**Search among crystals of space group P-6m2 for a set density**

Using UPET with PET-MAD-S 1.6, candidates among 15 crystals of space group P-6m2 are calculated one by one until one has a density of 4.71 g/cm³, within 0.40 g/cm³.

Already available for all candidates is the mean atomic mass:

```
candidate  mean atomic mass (u)
Mg14AlSb                     31
Ta2GeSn                     138
SrAlSi                       48
Zn2In3Ag3                   100
Cs4PCl                      100
Ca2Cu2AsP                    52
ZrHf2NbN4                    75
Al2CuAg                      56
MgZr4GeC2                    61
HfRuN2                       77
Ti2W3N5                      72
HfMo5N6                      62
In7Sn                       115
Ru9Mo                       101
TaMo2CN2                     69
```

Earlier results for crystals of space group P-6m2 show that those with a higher mean atomic mass mostly have a higher density. This guides the choice.

Run 1 is Ru9Mo. Result: 12.17 g/cm³.

Since the value is too high, a crystal with a lower mean atomic mass is chosen next. This is Mg14AlSb, with 31 u, and it gives 2.28 g/cm³.

By a straight-line estimate the target lies at a mean atomic mass of about 48 u. Next is SrAlSi (48 u), the closest left: 3.18 g/cm³.

Linear estimate: target at a mean atomic mass near 77 u. Of the remaining candidates, HfRuN2 at 77 u comes closest. Result: 11.95 g/cm³.

Drawing a straight line through the two latest points gives a mean atomic mass of roughly 53 u. Ca2Cu2AsP, with 52 u, is nearest and yields 4.54 g/cm³.

That matches. Search done after five runs.